# The maximum zone-centre phonon frequency without LO shift of crystals that contain scandium: a targeted search

Calculations with PET-OMat-S in UPET 0.3.1 are used to identify which of 12 crystals that contain scandium has a maximum zone-centre phonon frequency without LO shift of 617 cm⁻¹, within 20 cm⁻¹. The candidates are treated one at a time. The following table gives the mean atomic mass of every candidate, which is known in advance.

| candidate | structure | mean atomic mass (u) |
|---|---|---|
| ScPt2Sn | Heusler | 138.5 |
| ScPd7As2 | I4/mmm | 94.0 |
| Sc2ZnPd | Heusler | 65.4 |
| Sc2InBN4 | Cmmm | 33.9 |
| Sc3Al3In2N8 | Cm | 34.8 |
| LiScAg2Cl6 | Fm-3m | 48.0 |
| KLi6Sc | R-3m | 15.7 |
| Sc2MoN2O2 | P-6m2 | 35.1 |
| Sc2GaIn3N6 | Cm | 49.0 |
| Sc6AlGaC2 | P4/mmm | 39.0 |
| ScAlCdAg | F-43m | 73.1 |
| Y2ScInN4 | P2/m | 49.2 |

Earlier results for crystals that contain scandium show that those with a higher mean atomic mass mostly have a lower maximum zone-centre phonon frequency without LO shift. This guides the choice of candidates.

For Sc3Al3In2N8, the first candidate, the calculated maximum zone-centre phonon frequency without LO shift is 681 cm⁻¹. As the value exceeds the target, the next candidate is chosen with a higher mean atomic mass. This is LiScAg2Cl6 (48.0 u), which yields 320 cm⁻¹. A straight line through the last two results puts the target at a mean atomic mass of about 37.1 u. Sc6AlGaC2 comes nearest among those left, at 39.0 u. It gives 563 cm⁻¹. A straight line through the last two results puts the target at a mean atomic mass of about 37.0 u. Of those left, Sc2MoN2O2 comes nearest (35.1 u), and it gives 642 cm⁻¹. After four runs, no crystal satisfying the criterion has been found. The results obtained and the rule that directed the search indicate a mean atomic mass in the range from 35.1 u to 39.0 u for the wanted crystal. No candidate that has not yet been tried lies in this range. The nearest value recorded is 642 cm⁻¹, for Sc2MoN2O2.